Calculations with SevenNet-0 in SevenNet, done for one candidate at a time, are used to find which of 10 crystals that contain selenium has a shear modulus of 9.1 GPa, within 0.5 GPa.

From earlier calculations, the volume per atom of every candidate is already known, as listed below.

```
candidate,volume per atom (Å³)
Ge4Te3Se (Pm-3m),26.167
BiSb3Te4Se2 (Pm),32.482
GaIn2Cu3Se6 (P-4m2),24.463
TiHg4GeSe8 (C2),28.880
Cd2SeSO8 (Amm2),14.557
Li8SeS3O16 (P1),12.668
Zn5Te4Se (R3m),28.354
Zn4TeSe3 (P-43m),25.081
Mg4TeSe3 (P3m1),28.683
In2Ag2SeS3 (C2),26.234
```

In earlier results for crystals that contain selenium, those with a larger volume per atom were mostly the ones with a lower shear modulus. This is used to pick the next candidate.

A first calculation, for GaIn2Cu3Se6, yields a shear modulus of 16.2 GPa. With the value above the target, TiHg4GeSe8 is tried next for its larger volume per atom of 28.880 Å³. The result is 9.2 GPa. This is the crystal that was looked for, and the search ends here.